At what share of Ti replaced by Zr does the density of states near the Fermi level of Ti4Al3Ga (Pmmm) come to 0.762 states/eV per atom, within 0.006 states/eV per atom? Calculations with r2SCAN in the unnamed plane-wave code will settle this. It is worth stating the constraint explicitly: the only settings available for runs are 0, 25, 50, 75 and 100 %.

The first run, at 50 %, gives 0.713 states/eV per atom. The value is below the target. With a single point the direction is not yet known, so a second run follows at 75 %. It gives 0.676 states/eV per atom. Treating the last two runs as lying on a straight line, the target falls at about 17 %. At 25 %, the nearest available setting, we find 0.739 states/eV per atom. The straight line through the two most recent results crosses the target close to 7 %. So we run at 0 %, the nearest setting, and get 0.761 states/eV per atom. This is within the tolerance, and the search is complete after four runs.